Among 14 crystals of three elements, a crystal with an effective hole mass of 1.289 mₑ within 0.060 mₑ is sought. The effective hole mass is obtained for one candidate after another from r2SCAN calculations in VASP 6.6.1.

Earlier calculations provide the band gap for each candidate. These values are given in the following table.

```
candidate  structure  band gap (eV)
Cd2As3I         C2/c          1.089
Ca2MgTe3       P-3m1          2.079
YAl2N3          C2/c          2.060
Cu3AgO2         Cmce          0.700
Ta2ZnO6     P4_2/mnm          3.392
SrMgO2          Cmcm          4.378
SrMgTe2         R-3m          2.212
Sc2InN3        P-3m1          1.406
Sc2C3N6         C2/m          2.061
AlInO3          R-3c          2.772
MgHg2Te3       I-4m2          0.478
Zn4SeS3           Pm          2.397
LaInO3          Pnma          3.485
SrCaO2        P4/mmm          3.830
```

For crystals of three elements, earlier results indicate that the effective hole mass is mostly larger where the band gap is larger. This trend is used to select the next candidate.

For MgHg2Te3, the first candidate, the calculated effective hole mass is 0.131 mₑ. With the result too low, a candidate with a larger band gap is selected, namely Sc2InN3 at 1.406 eV. It yields 0.415 mₑ. A linear estimate from the last two results places the target near a band gap of 4.262 eV. The closest remaining candidate is SrMgO2, at 4.378 eV. Its result is 1.271 mₑ. The crystal sought has thus been found after three runs.